Target volume per atom of LaLuO3 (P3m1): search over the biaxial strain in the (11-20) plane

The biaxial strain in the (11-20) plane is varied until the volume per atom of LaLuO3 (P3m1) lies within 0.020 Å³ of 14.499 Å³. The volume per atom is obtained with r2SCAN in VASP. Only the settings -1.6, -0.8, 0, +0.8 and +1.6 % are available for calculation.

At 0 %, the first run yields 14.605 Å³. The last result was too high. The relevant physical fact is that stretching a crystal usually gives it more volume. Accordingly, -1.6 % was chosen next. This run gave 14.407 Å³.

Drawing a straight line through the last two runs gives about -0.86 %. At -0.8 %, the nearest available setting, the result is 14.507 Å³. This result matches the target of 14.499 Å³ within the tolerance. The search ends here, after three runs.